AlGa2P3 (P3m1): search over shear strain between [11-20] and [1-100] for a target mean nearest-neighbour distance

Goal: a mean nearest-neighbour distance of 2.3784 Å (within 0.0007 Å) for AlGa2P3 (P3m1), to be reached by adjusting the shear strain between [11-20] and [1-100]. All runs used PBE in VASP. The runs were limited to 0, +1.2, +2.4 and +3.6 %. No other settings were possible.

Started at 0 %. Result: 2.3818 Å.

The result of the first run, made at an end of the range of settings, was too high. That left only the settings on one side. +1.2 % was tried next and gave 2.3785 Å.

The result lay within the tolerance, so the search stopped there.